For ScAl2InN4 (P3m1), find the pressure that gives a density of 4.43 g/cm³, within 0.01 g/cm³. Method r2SCAN, program unnamed. The settings are limited to 0, 1.5, 3 and 4.5 GPa.

Run 1, at 1.5 GPa, gives 4.46 g/cm³. The result so far is too high, and pressure raises the density. 0 GPa is therefore next and gives 4.43 g/cm³. This lies within tolerance. No further runs are needed.